For Sc2O3 (C2/m), the strain along [001] under uniaxial stress is sought at which the mean nearest-neighbour distance equals 2.0440 Å, with a tolerance of 0.0009 Å. The values are obtained from calculations with rigid-ion Morse in LAMMPS 22 Jul 2025. Calculations can be performed only at the following settings: -3.6, -2.4, -1.2 and 0 %.

An initial calculation at 0 % yields 2.0505 Å.

It is known that stretching a crystal usually moves its atoms apart. As the value at this stage is too high, the search proceeds to -1.2 %, which gives 2.0444 Å. The value falls within the accepted tolerance, which brings the search to an end after two runs.